For Ga3InSe2S2 (P3m1), the strain along [1-100] under uniaxial stress giving a transverse strain of 0.41 % within 0.08 % is located with LDA calculations in SIESTA. Calculations are available only at -3, -1.5, +1.5 and +3 %.

We start at +1.5 %, which gives −0.37 %. The result is too low. It is known that a crystal that is stretched in one direction usually shrinks across it, which points to −3 %. The run at −3 % gives 0.77 %. A linear estimate from the last two runs puts the target at about −1.6 %. The nearest setting available is −1.5 %, which gives 0.38 %. This is within tolerance of the target, and the search ends.